This record asks which of 13 crystals of two elements has a minimum direct gap of 4.149 eV, to within 0.200 eV. The minimum direct gap is calculated for one candidate at a time with HSE06@PBE in GPAW. Geometry relaxation was done separately with r2SCAN+D3(BJ), and the resulting structures were used as they stood.

The mean atomic mass of each candidate is already known and is listed below.

\begin{tabular}{lr}
\hline
candidate & mean atomic mass (u) \\
\hline
HSe (P4\_12\_12) & 40 \\
TeBr (C2/m) & 104 \\
BeCl2 (CdI2 type) & 27 \\
PBr3 (P6\_3) & 68 \\
SnCl4 (P2/c) & 52 \\
SnSe2 (P6\_3mc) & 92 \\
GaS (P-6m2) & 51 \\
Sb2O3 (Fd-3m) & 58 \\
MoSe2 (R3m) & 85 \\
BeCl2 (Ibam) & 27 \\
WS2 (P6\_3/mmc) & 83 \\
SeI (Aea2) & 103 \\
YCl3 (C2/m) & 49 \\
\hline
\end{tabular}

Earlier results for crystals of two elements show that those with a higher mean atomic mass mostly have a smaller minimum direct gap, and this guided the choice of candidates.

A first calculation for TeBr returns 1.559 eV.

To bring the value up, a candidate with a lower mean atomic mass is needed. PBr3, whose mean atomic mass is 68 u, gives 4.063 eV.

The result lies within the tolerance, which makes this the crystal being looked for.